Among 13 films that contain vanadium, we search for an ionisation energy of 6.9 eV, with a tolerance of 0.2 eV. The ionisation energy is calculated for one candidate after another, with r2SCAN in the unnamed code. Below is the mean nearest-neighbour distance of each candidate. These numbers are from earlier calculations.

```
candidate,crystal structure,film,mean nearest-neighbour distance (Å)
V2Mn2O7(010),C2/m,12.8 Å,1.7759
Mg2V2O7(110),C2/m,5.0 Å,1.7603
VTlO3(010),Pbcm,21.9 Å,1.9022
ScVO4(101),I4_1/a,13.2 Å,1.7805
ZrTiVN3(11-20),P3m1,9.1 Å,2.0121
BiVO4(101),I4_1/a,14.0 Å,1.7978
Li2VO2F(110),C2/m,7.9 Å,1.9100
VSbO4(100),I-4m2,3.9 Å,1.7941
V2O5(100),Pmmn,8.8 Å,1.6781
V2Cd2O7(110),C2/m,5.5 Å,1.7920
HfVO4(010),Cmmm,6.6 Å,1.9048
Ca2VN3(001),C2/c,17.2 Å,1.9807
Na3VO4(100),I-42m,10.0 Å,1.9037
```

The choice was guided by earlier results for films that contain vanadium. In that group, those with a larger mean nearest-neighbour distance mostly have a lower ionisation energy.

First we calculate Mg2V2O7(110). It gives 7.8 eV. This is too high. So we pick a crystal with a larger mean nearest-neighbour distance: BiVO4(101), with 1.7978 Å. It gives 6.3 eV. A straight line through the last two results puts the target at a mean nearest-neighbour distance of about 1.7828 Å. Of the crystals left, ScVO4(101) comes closest, at 1.7805 Å. It gives 6.8 eV. This result is within the tolerance, so the search is over. This is the crystal we wanted.